### Finding the pressure that gives MgZn2Cd2S5 (R3m) a target band gap

We want the band gap of MgZn2Cd2S5 (R3m) to come to 3.12 eV, give or take 0.01 eV, and we look for the pressure that does this. Each run is an mBJ calculation in VASP. Before these calculations, the structures had been relaxed with PBE, which is not the method used for the values here. Our choice is restricted to 0, 2, 4 and 6 GPa, because these are the only settings at which a run can be done.

The starting run at 0 GPa comes out at 3.02 eV. The first run used a setting at one end of the range, and its value came out too low. That leaves only settings on one side, so the next run uses 2 GPa, which gives 3.09 eV.

We keep going the same way, to 4 GPa, and obtain 3.14 eV. Between 2 GPa and 4 GPa there is no further setting to try, and neither of them comes within the tolerance of the target, even though 3.12 eV lies between their results. The closer one is 4 GPa, giving 3.14 eV. Drawing a straight line between the two results, the target is reached at about 3.2 GPa.